The target is a minimum direct gap of 1.1 eV, within 0.1 eV, and the candidates are 14 crystals that contain indium. Calculations with HSE06@PBE in GPAW are run for one of them at a time. Before these calculations, the structures had been relaxed with a different method, PBE. For every candidate we already have the mean atomic mass, and the table gives it.

\begin{tabular}{lr}
\hline
candidate & mean atomic mass (u) \\
\hline
InBSbP (R3m) & 70 \\
AlInO3 (R-3) & 38 \\
Ga3InN4 (Amm2) & 48 \\
GaIn2AsP2 (P3m1) & 73 \\
Al5InAs6 (P31m) & 58 \\
InAlN2 (P-4m2) & 42 \\
AlInSi2O7 (C2/m) & 28 \\
AlGa2In3N6 (Cm) & 50 \\
GaIn2BiSe6 (R3) & 98 \\
Mg2AlGaIn2O8 (Pm) & 36 \\
Al3InAs2P2 (Pmm2) & 51 \\
In2PCl (Pmn2\_1) & 74 \\
In6PtGe2O9 (Fm-3m) & 65 \\
KInSe2 (I-42d) & 78 \\
\hline
\end{tabular}

In earlier results for crystals that contain indium, the mean atomic mass and the minimum direct gap mostly move in opposite directions: a higher mean atomic mass tends to come with a smaller minimum direct gap. This informs which candidate we take.

The search begins with Ga3InN4, whose minimum direct gap turns out to be 1.7 eV.

Too high. The next candidate, Al5InAs6, has a higher mean atomic mass of 58 u and gives 2.0 eV.

The result for Al5InAs6 moved away from the target, against the rule of thumb, so the mean atomic mass is not all that counts. We continue with the search. Since the value is too high, we pick a candidate with a higher mean atomic mass. That is GaIn2AsP2, at 73 u, which yields 0.8 eV.

A straight line through the last two results puts the target at a mean atomic mass of about 69 u. Of the remaining candidates, InBSbP comes nearest (70 u), and it gives 1.2 eV.

The search is complete after four runs, since this crystal meets the requirement.